### Finding a given elastic constant C13 among crystals of space group P6_3mc that contain carbon

Which of 10 crystals of space group P6_3mc that contain carbon has an elastic constant C13 of 141.22 GPa, within 3.00 GPa? I calculated the elastic constant C13 for one candidate at a time, using SevenNet-0 in SevenNet. Earlier calculations already give the volume per atom of every candidate. They are listed below.

| candidate | volume per atom (Å³) |
|---|---|
| ScNbInC | 17.01 |
| YNbInC | 18.59 |
| LaNbInC | 19.73 |
| CuSeCN | 19.85 |
| WSiC2 | 11.58 |
| ErNbInC | 18.34 |
| TiNbInC | 15.64 |
| ZrSi2C3 | 12.32 |
| TaSiC2 | 12.23 |
| NbSiC2 | 12.33 |

The choice of candidates rests on earlier results for crystals of space group P6_3mc that contain carbon: those with a larger volume per atom mostly have a lower elastic constant C13. ErNbInC comes first. The calculation gives 94.54 GPa. That is too low, so the next candidate has a smaller volume per atom: TiNbInC, at 15.64 Å³. It gives 103.88 GPa. Since the value is too low, the next choice is NbSiC2, whose volume per atom is smaller at 12.33 Å³. The result is 139.74 GPa. That meets the target of 141.22 GPa, and the search stops after three runs.